Screening crystals of space group Pmm2 by density

Using PBEsol in VASP 6.6.1, we calculate the density of 12 crystals of space group Pmm2 one at a time until one comes to 10.1 g/cm³, within 0.3 g/cm³. For every candidate we already know the mean atomic mass, given in the following table.

```
candidate	mean atomic mass (u)
ZnSiSbP	61.5
KLaHf2O6	63.1
NaLiTa2O6	48.8
GaIn3SbP3	78.6
Co3IrMo4	94.1
HfNb2VN4	58.9
Mg3CdTe2SeS	68.9
TiAl3	32.2
ZnSnS2	62.1
MnFeCo3Ni3	58.0
Mg3Zn4InPt4	102.5
CoCu4Ag3	79.6
```

Previous results for crystals of space group Pmm2 point to a simple trend, in which those with a higher mean atomic mass mostly also have a higher density. The choice of candidates follows this trend. Starting with TiAl3, we get 3.4 g/cm³. The value is too low. GaIn3SbP3 has a higher mean atomic mass, namely 78.6 u, so it comes next, giving 5.0 g/cm³. Too low, so we move to a higher mean atomic mass and try Mg3Zn4InPt4 (102.5 u). Its result is 10.6 g/cm³. A straight line through the last two results puts the target at a mean atomic mass of about 100.4 u. Of the candidates left, Co3IrMo4 comes nearest (94.1 u), and it gives 11.9 g/cm³. For Co3IrMo4 the result moved the wrong way, against the rule of thumb, which shows that the mean atomic mass does not settle everything. The search continues. To bring the result down, we choose CoCu4Ag3, whose mean atomic mass is lower at 79.6 u. The calculation gives 9.9 g/cm³. The result for CoCu4Ag3, 9.9 g/cm³, is close enough to 10.1 g/cm³. It took five runs.